This search looks for the strain along [010] under uniaxial stress at which the volume per atom of Si5Sn2C (Cmm2) equals 20.06 Å³ within 0.01 Å³. Each run is a PBEsol calculation in VASP 6.6.1. Runs are possible at -2.25, -1.5, -0.75 and 0 %, and at no settings outside this list.

At 0 %, the first calculation yields 20.20 Å³.

The value so far is too high. Since stretching a crystal usually gives it more volume, I moved to −1.5 %, which gave 20.06 Å³. With that, the target is met and no further runs are needed.